At which strain along [110] under uniaxial stress does the volume per atom of CrWN (P4/nmm) come to 10.883 Å³, within 0.010 Å³? We answer this with PBE calculations in VASP 6.6.1. Calculations are available only at -1, 0, +1 and +2 %.

A first run at 0 % returns 10.805 Å³.

The value so far is too low. Since stretching a crystal usually gives it more volume, the next run used +2 %, which gave 10.919 Å³.

Drawing a straight line through the last two results gives about +1.4 % for the target. At +1 %, the nearest setting available, the result is 10.860 Å³.

The search ends unsuccessfully: +1 % and +2 % are neighbours whose results enclose 10.883 Å³, yet both miss the tolerance. Interpolating linearly gives about +1.4 %. Of the two, +1 % is closer, at 10.860 Å³.